Thickness of a film with (100) faces as a control on the work function of VO2 (P4_2/mnm)

This search targets a work function of 5.614 eV, within 0.020 eV, for VO2 (P4_2/mnm). The variable is the thickness of a film with (100) faces, and PBE calculations in Quantum ESPRESSO supply each value. We take the geometries from an earlier relaxation with LDA. We restrict the runs to 4.5, 6.8, 9.1 and 11.3 Å, and no intermediate settings are computed.

The search starts at 9.1 Å, where the result is 5.576 eV. The first value is too low, but the way up is not yet clear. A run at 6.8 Å gives 5.486 eV. The result moves away from the target. We turn to the other side, at 11.3 Å, and obtain 5.619 eV. With this result inside the tolerance, the search concludes.